This section determines the strain along [001] under uniaxial stress at which NiPdSi2 (Pmc2_1) has a volume per atom of 13.123 Å³, to within 0.006 Å³, using PBEsol calculations in VASP. I could run the calculations only at the following settings: -1, 0, +1 and +2 %.

A first run at 0 % resulted in 13.172 Å³. It is known that stretching a crystal usually gives it more volume. Because the current value was too high, this pointed to -1 % as the next setting, and the run there gave 13.124 Å³. This is within the tolerance, so the search ended there after two runs.